The question here is which shear strain between [110] and [001] brings the mean nearest-neighbour distance of Gd3SbC (Pm-3m) to 2.6675 Å, within 0.0008 Å. I ran PET-OMat-S in UPET 0.3.1 to find it. The available runs cover 0, +2.25, +4.5 and +6.75 % and nothing in between.

At 0 % the result is 2.6725 Å. My first run used a setting at one end of the available range, and the value came out too high. That left only the settings on one side. I ran +2.25 % next, and it gave 2.6670 Å. That is within the tolerance, so I ended the search here after two runs.